Among 14 crystals that contain indium, the goal is a transverse speed of sound of 2.311 km/s, within 0.100 km/s. Candidates are calculated individually with PET-MAD-S 1.6 using UPET 0.3.1.

The table below lists the mean atomic mass of each candidate, which is known in advance.

```
candidate  structure  mean atomic mass (u)
GaIn3P4           Pm                 67.26
GaIn3Sb4          Cm                112.65
Al2InBi3        P3m1                132.62
In2SbAs          R3m                106.58
Sc7InN8         Cmmm                 33.85
In3AsPN         Imm2                 77.39
Ti4AlInN2      P-3m1                 45.16
InSiP            R3m                 57.96
MgIn2As           Cm                 82.22
InPt6As       P4/mmm                170.03
AlIn2AsN2       Imm2                 59.93
In2AsP        P2_1/m                 83.88
LiInSe2         P3m1                 69.93
YAl2InN4        P3m1                 39.21
```

Earlier results show that, for crystals that contain indium, those with a higher mean atomic mass mostly have a lower transverse speed of sound. The choice of candidates follows this.

The first candidate is YAl2InN4, with a transverse speed of sound of 2.957 km/s.

That is too high, so the next candidate should have a higher mean atomic mass: AlIn2AsN2, with 59.93 u. It gives 2.809 km/s.

From a straight line through the two most recent results, the target should sit at a mean atomic mass of about 129.65 u. The best match left is Al2InBi3 at 132.62 u, giving 1.874 km/s.

A linear estimate based on the last two results points to a mean atomic mass of around 98.65 u. I took In2SbAs, whose mean atomic mass of 106.58 u is closest, and got 1.956 km/s.

That falls short, so the next candidate is In2AsP, with a lower mean atomic mass of 83.88 u. Its result is 2.324 km/s.

With this result the crystal counts as a match for 2.311 km/s, and no further candidates need to be checked.